# Matching a wanted minimum direct gap within sheets that contain indium

Among 12 sheets that contain indium, we are looking for a minimum direct gap of 1.901 eV, within 0.050 eV, calculating one candidate after another with r2SCAN+D3(BJ) in the unnamed plane-wave code. The table below collects the mean nearest-neighbour distance of each candidate, taken from earlier calculations.

| candidate | form | mean nearest-neighbour distance (Å) |
|---|---|---|
| Ga4In2SeS5 | 2 layers | 2.3894 |
| In4TeSeS2 | 2 layers | 2.5823 |
| In2SeS | single layer | 2.5832 |
| AlIn3Se4 | 4 layers | 2.5414 |
| In2TeSe | single layer | 2.7405 |
| GaIn3Se3S | single layer | 2.5219 |
| In2Bi2Sb2Te9 | single layer | 2.9736 |
| InSbSe3 | 2 layers | 2.7584 |
| GaInTe2 | 2 layers | 2.6835 |
| GaInS2 | 2 layers | 2.4289 |
| InBiTe3 | single layer | 2.9984 |
| GaInSe2 | 3 layers | 2.5125 |

We lean on earlier results for sheets that contain indium, in which a larger mean nearest-neighbour distance mostly goes together with a smaller minimum direct gap.

The first candidate is GaIn3Se3S, and it gives 2.171 eV.

The result is above the target, so the next pick has a larger mean nearest-neighbour distance. That is GaInTe2, with 2.6835 Å, and it gives 1.311 eV.

Going by a linear estimate from the last two results, the target lies at a mean nearest-neighbour distance of about 2.5726 Å. The best match left is In4TeSeS2 at 2.5823 Å, giving 1.558 eV.

The result is below the target, so the next pick has a smaller mean nearest-neighbour distance. That is AlIn3Se4, with 2.5414 Å, and it gives 1.923 eV.

So this is the crystal we were looking for, and the search ends after four runs.